### Finding the share of Sn replaced by Pb that gives ThCoSn (P-62m) the wanted maximum zone-centre vibration frequency

The question is at which share of Sn replaced by Pb the maximum zone-centre vibration frequency of ThCoSn (P-62m) reaches 192.08 cm⁻¹, within 0.80 cm⁻¹. We answer it with PET-OMat-S calculations in UPET 0.3.1. We can only run the calculation at a fixed set of settings, namely 0, 33.3, 66.7 and 100 %.

Starting at 0 %, the result is 209.17 cm⁻¹. So the opening run was at the edge of the range, and it gave too high a value. There is no room to go further out, which means every remaining candidate is on one side. We take 33.3 % next and get 205.15 cm⁻¹. We're closer but still short of the target, so we go on to 66.7 %. That gives 202.16 cm⁻¹. The last step helped but didn't get us there, so we push on to 100 %, which gives 192.43 cm⁻¹. So the result falls within the tolerance, and the search is finished after four runs.

The table below gathers the runs we just walked through, listed in the order they were done.

```
share replaced (%)  max. vibration at Γ (cm⁻¹)
0                                       209.17
33.3                                    205.15
66.7                                    202.16
100                                     192.43
```